**Selection by density of states near the Fermi level within crystals of space group P3m1**

This section reports on a search among 10 crystals of space group P3m1 for one with a density of states near the Fermi level of 0.39 states/eV per atom, with a tolerance of 0.01 states/eV per atom. Each candidate is calculated in turn with MS2 in GPAW 26.7.0. Before the present calculations, rev-vdW-DF2 had been used to relax the crystal structures. The known values of mean atomic mass for the candidates are collected in the table below.

| candidate | mean atomic mass (u) |
|---|---|
| Si3Ge2Sn2C3 | 50.3 |
| InBAsN | 53.6 |
| GaGe2SbTe5 | 108.3 |
| VWSe2S2 | 76.1 |
| Si2GeSnC2 | 45.3 |
| TaWTe2Se2 | 129.7 |
| InGe2BiTe5 | 123.0 |
| ScInGe2Te5 | 104.8 |
| Si2SnPbC2 | 67.7 |
| SnGeSiC | 57.9 |

Among crystals of space group P3m1, earlier results indicate that a higher mean atomic mass mostly goes with a higher density of states near the Fermi level. The selection of candidates is guided accordingly.

1. The first candidate is TaWTe2Se2, whose density of states near the Fermi level comes out as 0.52 states/eV per atom.
2. As the value is too high, the search moved to a lower mean atomic mass, taking ScInGe2Te5 (104.8 u). The outcome was 0.40 states/eV per atom.

This identifies the crystal sought, and no further candidates need to be examined.